Calculations with MACE-MPA-0 in MACE are run on 14 crystals that contain indium in turn. The aim is a bulk modulus of 162.04 GPa. The tolerance is 3.00 GPa.

The table below gives the known volume per atom of each candidate. The values are taken from earlier calculations.

| candidate | structure | volume per atom (Å³) |
|---|---|---|
| AlIn3Sb3N | P3m1 | 29.2 |
| InNi2AgSb | P3m1 | 17.5 |
| In3SbAsP | Cm | 30.4 |
| ScIn6BN8 | P-42m | 14.2 |
| Al2GaIn3Sb4As2 | C2 | 24.5 |
| Ca3In3CdPb | R-3m | 29.1 |
| VIn3O6 | R3 | 12.5 |
| ScInO2 | P6_3/mmc | 14.8 |
| In4SbAsN2 | P3m1 | 23.5 |
| GaInCu2O4 | P-3m1 | 12.9 |
| Al4GaIn2As6P | Cm | 24.6 |
| Al2In2SbAs2P | Pmm2 | 26.9 |
| InCu2Au2Sb | I4mm | 18.9 |
| Al3InSb2As2 | Amm2 | 27.9 |

Among crystals that contain indium, a larger volume per atom mostly goes with a lower bulk modulus. The search uses this to choose the next candidate.

1. The first calculation is for ScInO2. The bulk modulus is 123.09 GPa.
2. The target is higher than this result. The next choice is VIn3O6, whose volume per atom is smaller, at 12.5 Å³. It gives 160.42 GPa.

This crystal meets the tolerance. The search among candidates is complete.